Screening crystals of space group P-4m2 for a target mean nearest-neighbour distance

Which of these 16 crystals of space group P-4m2 comes to a mean nearest-neighbour distance of 2.356 Å within 0.030 Å? Candidates are taken one at a time, with r2SCAN calculations in VASP. For guidance, the known mean atomic mass of each candidate:

| candidate | mean atomic mass (u) |
|---|---|
| Hf4SiGeSn2O16 | 55 |
| NbIr2Mo5 | 120 |
| HfSnS4 | 71 |
| In2AsP | 84 |
| MgCd3Cu8 | 72 |
| MgBeSe2 | 48 |
| TiTaCo3Ru3 | 89 |
| Cs3RbAg2Bi2F12 | 67 |
| GaAlP2 | 40 |
| ZrGe3O8 | 36 |
| B2BiAs | 76 |
| HgPbS2 | 118 |
| GeSnC14 | 22 |
| Sr3Zr3In2C2 | 79 |
| Sr3Sc3In2C2 | 65 |
| InBAs2 | 69 |

As a guide: in earlier results for crystals of space group P-4m2, a higher mean atomic mass usually came with a larger mean nearest-neighbour distance.

Starting with GeSnC14: 1.671 Å. The value falls short, so we pick Sr3Zr3In2C2, with a higher mean atomic mass of 79 u. Result: 2.595 Å. On a straight line through the last two results, the target would lie at a mean atomic mass of roughly 64 u. Among the remaining candidates Sr3Sc3In2C2 comes closest, with 65 u. It gives 2.615 Å. Against expectation, Sr3Sc3In2C2 lands further from the target. Mean atomic mass is evidently not the only factor, and the search continues. As the result is above the target, the next candidate should have a lower mean atomic mass. GaAlP2, at 40 u, comes out at 2.365 Å. That is the one. Four runs in all.